This section looks at the minimum direct gap of SiO2 (P3_221). We look for the thickness of a film with (0001) faces where it equals 3.74 eV, within 0.01 eV. All runs use PBE+D3(BJ) in GPAW 26.7.0. Before these calculations, the structures had been relaxed with a different method, PBE. The runs are limited to 5.5, 7.4, 9.2 and 11 Å.

We begin with a run at 9.2 Å. It gives 3.81 eV. That is too high. To find out which way to go, we make a second run at 5.5 Å. The result is 3.69 eV. Since the target is between the values at 5.5 Å and 9.2 Å, we run at 7.4 Å. This gives 3.74 eV. This result is within the tolerance. The search took three runs in total.